### Looking through crystals that contain aluminium for a set value of band gap

Using WC in SIESTA, we go through 9 crystals that contain aluminium one at a time, looking for a band gap of 2.45 eV within 0.10 eV. For the structures, we relied on a prior relaxation with r2SCAN. Each candidate's mean atomic mass is known in advance, and the table lists it.

| candidate | structure | mean atomic mass (u) |
|---|---|---|
| AlAsO4 | I-4 | 27.65 |
| MnAlCo2 | Heusler | 49.95 |
| AlIn4P5 | I-4m2 | 64.11 |
| ScAlInN3 | P3m1 | 38.13 |
| Ga3AlN4 | Cm | 36.52 |
| AlIn4As5 | I-4m2 | 86.09 |
| Al2InB3As6 | Cm | 54.23 |
| LaAlO3 | P3m1 | 42.78 |
| AlGa4As4N | R3m | 61.96 |

Earlier results give a guide for crystals that contain aluminium: when the mean atomic mass is higher, the band gap is mostly smaller.

The first candidate is AlGa4As4N, and its band gap comes out as 0.00 eV. That is too low, so next we take a crystal with a lower mean atomic mass: Ga3AlN4, whose mean atomic mass is 36.52 u. It gives 2.47 eV. So this is the crystal we wanted, and the search ends here.